### Finding the thickness of a film with (001) faces at which ZrSi2 (Cmcm) reaches a chosen work function

Problem: at which thickness of a film with (001) faces does the work function of ZrSi2 (Cmcm) reach 4.290 eV, within 0.004 eV? We answer this with PBE calculations in GPAW 26.7.0. Calculations are available only at the following settings: 3.7, 5.5, 7.4 and 9.2 Å.

We begin at 5.5 Å and obtain 4.279 eV. Because the result is too low and one run gives no direction, we add a run at 3.7 Å, which yields 4.176 eV. That step went the wrong way, so the next run is at 9.2 Å, on the other side. It gives 4.298 eV. The target lies between the results at 5.5 Å and 9.2 Å, so we try 7.4 Å, which lies between them. It gives 4.288 eV. We have reached the target of 4.290 eV within the tolerance, so we stop.